Starting from 11 crystals of three elements, candidates were calculated one by one with HSE06 in VASP to find one with a band gap of 2.1 eV, within 0.2 eV. Relaxed structures were taken from prior PBEsol calculations. The mean atomic mass was available for all candidates before the search and is shown in the following table.

| candidate | mean atomic mass (u) |
|---|---|
| HfMoN2 (P-6m2) | 75.61 |
| BaZnO2 (P3_121) | 58.68 |
| CaInAs (P6_3/mmc) | 76.61 |
| GaAl3As4 (Pmm2) | 56.29 |
| KGdTe2 (R-3m) | 112.89 |
| NaSi2N3 (Cmc2_1) | 20.20 |
| NaLi2H3 (P-3m1) | 6.65 |
| LaPtBi (half-Heusler) | 180.99 |
| Li7BiO6 (R3) | 25.25 |
| ZnCd5S6 (P3m1) | 68.32 |
| BiSb6As (R3m) | 126.81 |

In earlier results for crystals of three elements, those with a higher mean atomic mass mostly had a smaller band gap, and this trend guided the search.

First, HfMoN2 was calculated, giving 0.0 eV. To raise the value, a lower mean atomic mass was needed. Li7BiO6, with a mean atomic mass of 25.25 u, came next and gave 3.7 eV. The straight line through the two latest results met the target at a mean atomic mass of about 47.03 u, and GaAl3As4, at 56.29 u, was the nearest candidate left. It gave 2.1 eV. With this, the crystal matching 2.1 eV had been found, after three runs.